The task is to find, among 12 films that contain manganese, one with a net spin moment per atom of 0.821 μB to within 0.080 μB. Candidates are calculated one by one with r2SCAN in the unnamed plane-wave code. Structural relaxation had been carried out earlier with PBE. The following table gives, for each candidate, the density of states near the Fermi level as found in earlier calculations.

\begin{tabular}{lrrr}
\hline
candidate & crystal structure & film & DOS within 0.2 eV of the Fermi level (states/eV per atom) \\
\hline
MnSn2Te6(001) & – & 8 Å, Sn at the surface & 0.41 \\
Mn3Ga2InNi6(10-10) & P-3m1 & 10.8 Å & 0.57 \\
MnFeCo5(100) & – & 8 Å, Mn at the surface & 0.67 \\
NbMnGe4(100) & – & 8 Å, Ge at the surface & 0.56 \\
MnFe6Co(010) & – & 8 Å, Mn at the surface & 0.76 \\
NbMnSi2Ge2(100) & – & 8 Å, Si at the surface & 0.44 \\
Mn2AlAs(100) & P2\_1 & 14.1 Å & 0.51 \\
Mn2Fe5Ni7(001) & – & 9 Å, Mn at the surface & 0.82 \\
NbMnGe2Pb2(100) & – & 8 Å, Pb at the surface & 0.73 \\
MnFeB8(110) & P2/m & 5.0 Å & 0.14 \\
Mn4Al6Co5Ni5(110) & – & 10 Å, Mn at the surface & 0.52 \\
TaMn(100) & Cmmm & 11.1 Å & 0.96 \\
\hline
\end{tabular}

Among films that contain manganese, a higher density of states near the Fermi level has mostly gone with a larger net spin moment per atom in earlier results, and the choice is guided by this. For NbMnGe4(100), the first candidate, the net spin moment per atom comes out at 0.476 μB. With the result below the target, MnFeCo5(100) follows, having a density of states near the Fermi level of 0.67 states/eV per atom, which is higher. Its result is 2.322 μB. A straight line through the last two results puts the target at a density of states near the Fermi level of about 0.58 states/eV per atom. Of the candidates left, Mn3Ga2InNi6(10-10) comes nearest (0.57 states/eV per atom), and it gives 1.206 μB. The search ended without a match. On the results so far and the rule that guided the search, the wanted crystal should have a density of states near the Fermi level between 0.56 states/eV per atom and 0.57 states/eV per atom, but none of the untried candidates falls within that range. The closest result was that of NbMnGe4(100), at 0.476 μB.